We determine the pressure at which Rb2Sn2I3Cl3 (Pmmm) attains a mean nearest-neighbour distance of 3.05 Å to within 0.01 Å, using PBEsol in SIESTA. The accessible settings are restricted to 0, 0.5, 1 and 2 GPa.

The search begins at 0 GPa, with a result of 3.07 Å.

0.5 GPa is chosen next because the value is too high and pressure usually brings the atoms closer together. This run gives 3.05 Å. No further adjustment is required, as this result meets the tolerance.